Among 14 crystals that contain tin, a crystal with a density of 5.368 g/cm³, within 0.200 g/cm³, was sought. Candidates were calculated one after another using SevenNet-0 in SevenNet 0.13.0.

For each candidate, the mean atomic mass was known beforehand:

| candidate | structure | mean atomic mass (u) |
|---|---|---|
| ZnSn5O6 | P-3m1 | 62.9 |
| Si2SnC3 | P3m1 | 35.2 |
| Au2Sn | I4/mcm | 170.9 |
| MnNiRhSn | F-43m | 83.8 |
| Sr2ZrSnS6 | P-3m1 | 57.8 |
| Tl2CdSnTe4 | I-42m | 143.8 |
| CuSnO3 | R-3 | 46.1 |
| CdSnTeSe | Ima2 | 109.4 |
| SnCO4 | P2 | 32.5 |
| CoAuSn8 | C222 | 120.6 |
| SiSn2PbO8 | P2 | 50.1 |
| Sr3HfSn2O9 | Cmmm | 54.9 |
| Cu2HgSnS4 | Pmn2_1 | 71.8 |
| GeSnPb4C2 | P3m1 | 130.5 |

In earlier results for crystals that contain tin, a higher density was mostly found where the mean atomic mass was higher. This trend guided the search.

For the first candidate, CdSnTeSe, the calculated density was 6.107 g/cm³. The value was too high. The search moved to a lower mean atomic mass with Cu2HgSnS4 (71.8 u), which gave 5.437 g/cm³. The tolerance was met with this crystal, and the search ended.